Which pressure gives Mg4As2O9 (P-3) a change in volume per atom of -3.728 %, within 0.200 %? Runs with SevenNet-0 in SevenNet are used to find it. Runs are available only at 2, 4, 6 and 8 GPa.

The first setting is 8 GPa. It gives -4.898 %. The starting setting was the most extreme one available. Its value fell short of the target. Settings on the far side do not exist, so the search moved the other way. With 6 GPa, the value is -3.786 %. The target of -3.728 % is reached within the tolerance. The search ends here after two runs.